## Finding a crystal with a set maximum zone-centre phonon frequency without LO shift among crystals of two elements

The question is which of 10 crystals of two elements has a maximum zone-centre phonon frequency without LO shift of 1160.8 cm⁻¹, within 10.0 cm⁻¹. I answer it by calculating the candidates one after another with MACE-MPA-0 in MACE 0.3.16. Here are the known values of the mean nearest-neighbour distance for the candidates, taken from earlier calculations.

\begin{tabular}{lrr}
\hline
candidate & structure & mean nearest-neighbour distance (Å) \\
\hline
TiB & rock salt & 2.25 \\
Re2Si & P6\_3/mmc & 2.52 \\
V3C2 & Pnma & 2.07 \\
Zr3N & R-3c & 2.27 \\
In3Pd & Immm & 2.85 \\
ZnS & zinc blende & 2.36 \\
Al5Ni & C2/m & 2.66 \\
SiO2 & P6\_222 & 1.62 \\
Nb3Al5 & Pmmm & 2.76 \\
Mg2Ni & I4/mcm & 2.65 \\
\hline
\end{tabular}

For crystals of two elements, the maximum zone-centre phonon frequency without LO shift is mostly lower where the mean nearest-neighbour distance is larger, according to earlier results. This guided my choice.

1. First I calculated Mg2Ni, and the maximum zone-centre phonon frequency without LO shift is 265.4 cm⁻¹.
2. The value is below the target. I therefore chose SiO2, with its smaller mean nearest-neighbour distance of 1.62 Å, and got 1162.0 cm⁻¹.

This crystal is the one that matches the target of 1160.8 cm⁻¹, so the search is complete.